The aim here is to find the biaxial strain in the (0001) plane that gives Si2Sn (P3m1) a density of states near the Fermi level of 0.25 states/eV per atom, within 0.01 states/eV per atom. All runs use PBE, in VASP. Values can be obtained at -3.6, -2.4, -1.2 and 0 %, but not in between.

A first run is made at 0 %. The result is 0.16 states/eV per atom. The opening run used the extreme setting at one end. Its result was too low. So the search moves inward to -2.4 %. This gives 0.20 states/eV per atom. The direction was right, but the step was too small. A run further on, at -3.6 %, gives 0.25 states/eV per atom. This is within the tolerance. The search ends here.